Which of 14 crystals of space group P-3m1 has an elastic constant C12 of 30.4 GPa, within 1.0 GPa? We calculate the elastic constant C12 for one candidate at a time, with rev-vdW-DF2 in CP2K. We already have the volume per atom for all candidates from earlier calculations. They are listed below.

| candidate | volume per atom (Å³) |
|---|---|
| Sr2Bi2Se5 | 30.4 |
| MoSeS | 19.6 |
| Sc4GeTe7 | 29.8 |
| HfSnSe4 | 26.3 |
| TiSeS | 20.5 |
| HfSnS4 | 22.6 |
| Ba2Bi2Se5 | 32.8 |
| BaMg2Sb2 | 33.3 |
| WSeS | 19.5 |
| HfSeS | 23.6 |
| Cd2Bi2Se5 | 26.9 |
| Sc2AlN3 | 10.4 |
| PtSnS4 | 20.9 |
| CdBi4Te7 | 34.7 |

We choose the next candidate with a rule from earlier results. For crystals of space group P-3m1, the elastic constant C12 is mostly lower when the volume per atom is larger.

1. We start with PtSnS4. The result is 45.2 GPa.
2. The result is too high. A crystal with a larger volume per atom should help. We choose HfSeS, at 23.6 Å³, and get 25.9 GPa.
3. A linear estimate through the two most recent results gives a volume per atom of about 23.0 Å³. Of the candidates still available, HfSnS4 lies nearest at 22.6 Å³, and its result is 30.4 GPa.

This crystal meets the target of 30.4 GPa. The search ends after three runs.